Here the target is a lattice parameter c of 8.06 Å for Ba2HfTiO6 (P4/mmm), within 0.01 Å, and the quantity we vary is the pressure. Calculations are done with PBE in VASP 6.6.1. Keep in mind that calculations are available only at 0, 2.5, 5 and 10 GPa, so the answer has to be one of these settings.

The calculation at 0 GPa comes out at 8.20 Å. So far the result is too high. Recall that pressure usually shortens the lattice parameters. Following that, we try 5 GPa next and obtain 8.12 Å. Fitting a straight line to the last two results suggests 8.7 GPa. Rounding to the nearest available setting, we run 10 GPa and get 8.05 Å. This meets the target of 8.06 Å within the tolerance, so no further runs are needed.